At which biaxial strain in the (001) plane does the in-plane stress of WMoO6 (Pm) come to -3.006 GPa, within 0.600 GPa? This was determined from rev-vdW-DF2 calculations in VASP 6.6.1. It should be kept in mind that calculations are possible at -2, -1, +1 and +2 % and at no other settings.

Starting at -2 %, the result is -6.672 GPa.
The value so far is too low. Since more stretching needs more tensile stress, the next run uses +1 %, which gives 2.848 GPa.
From a straight line through the two most recent results, the target should be met near -0.8 %. The run was made at -1 %, the nearest possible setting, giving -3.196 GPa.
The target of -3.006 GPa is thus met within tolerance, and the search stops here.